To locate the strain along a shortest lattice vector under uniaxial stress that brings the minimum direct gap of HfSeS (single layer) to 0.90 eV (tolerance 0.02 eV), we carried out a series of PBE calculations with VASP. Structural relaxation had been carried out beforehand using LDA. Calculations are available only at the following settings: -1.6, -0.8, 0, +0.8 and +1.6 %.

At 0 %, the calculation gives 0.73 eV. The result is too low. Because one run does not reveal the trend, a further calculation at +1.6 % was carried out, giving 0.89 eV. The result is within the tolerance, so no further runs were required.